Finding the biaxial strain in its plane at which MnH2O2 (single layer) reaches a given maximum zone-centre phonon frequency without LO shift

In this exercise, the biaxial strain in its plane is varied until the maximum zone-centre phonon frequency without LO shift of MnH2O2 (single layer) equals 3726.0 cm⁻¹ within 0.4 cm⁻¹. The values are calculated with PBEsol using VASP. The search is restricted to the settings at which runs can be performed, namely -1, 0, +1 and +2 %.

A first calculation at 0 % gives a value of 3730.6 cm⁻¹. The result lies above the target. To learn in which direction to move, we make a second run at +1 % and obtain 3733.2 cm⁻¹. A straight line through the last two runs reaches the target at about -1.8 %. The nearest available setting is -1 %, which gives 3726.1 cm⁻¹. This lies within the tolerance of the target, and the search ends here after three runs.